SmS (rock salt): matching a target volume per atom by varying the strain along [110] under uniaxial stress

The task was to set the strain along [110] under uniaxial stress so that SmS (rock salt) had a volume per atom of 22.693 Å³, within 0.006 Å³. Calculations with PET-OMat-S in UPET 0.3.1 answered it. We could run the calculations at -2, -1, 0, +1 and +2 % and at no other settings.

The first run was at +1 %. It gave 22.734 Å³. Stretching a crystal usually gives it more volume. The value so far was too high, so this fixed the side to search. We ran 0 % and obtained 22.714 Å³. Fitting a straight line to the last two points gave about −1.0 %. At −1 %, the nearest available setting, the value was 22.690 Å³. That met the tolerance. The search was over after three runs.